# How to screen crystals of space group I4mm for a target maximum zone-centre phonon frequency without LO shift

Here we look for a crystal with a maximum zone-centre phonon frequency without LO shift of 211 cm⁻¹, within 10 cm⁻¹, among 11 crystals of space group I4mm. One candidate at a time is calculated with MACE-MPA-0 using MACE 0.3.16.

Before starting, here is the mean atomic mass of each candidate, which is already known.

| candidate | mean atomic mass (u) |
|---|---|
| HfMoGe | 115.7 |
| Ca4BiAs | 74.0 |
| InCu2AgAu2 | 124.0 |
| TiNb2CN2 | 45.6 |
| InNiCu | 79.0 |
| Zr3HfSi4O4 | 52.4 |
| TaVS5 | 56.0 |
| In2Ni3Au | 100.4 |
| ZrPtGe3S7 | 60.7 |
| Pb5Te2SeS2 | 143.4 |
| KFe2BiAs | 86.9 |

What do earlier results for crystals of space group I4mm tell us? Mostly, a higher mean atomic mass goes together with a lower maximum zone-centre phonon frequency without LO shift, and we will let this guide the choice. The first candidate is InNiCu, and its maximum zone-centre phonon frequency without LO shift comes out as 192 cm⁻¹. This is too low, so a crystal with a lower mean atomic mass is taken next: Ca4BiAs, with 74.0 u. It gives 210 cm⁻¹. This is the crystal we were looking for, so the search is finished.